Calculations with PBE+D4, performed in the unnamed plane-wave code, are used to determine the pressure at which MgZn2O3 (P-3m1) attains a lattice parameter a of 2.974 Å, to within 0.003 Å. The set of settings at which calculations were possible is limited to 0, 3, 6, 9 and 12 GPa.

A first run is made at 0 GPa, giving 3.024 Å. At this stage the result is too high. It is known that pressure usually shortens the lattice parameters, and the search therefore moves to 6 GPa. This setting gives 2.991 Å.

The last two results, joined by a straight line, indicate a setting of about 9.1 GPa. The next run uses the closest available value, 9 GPa, and gives 2.976 Å. Since this agrees with the target of 2.974 Å to within the tolerance, the search concludes after three runs.